For LaLuAl2O6 (I-42m), the strain along [110] under uniaxial stress that gives a minimum direct gap of 3.79 eV, within 0.01 eV, is sought with PBE calculations in the unnamed code. The search is limited to runs at -2, -1, 0, +1 and +2 %.

Starting at 0 % gives 3.88 eV.

That is too high, and one run does not show which way to go. A second run at +2 % gives 3.92 eV.

The value moved away from the target, so the search turns to -1 %: 3.84 eV.

The last two runs, joined by a straight line, point to about -2.9 %. -2 % is the closest available and gives 3.79 eV.

That is close enough to 3.79 eV, within tolerance, so no further run is made.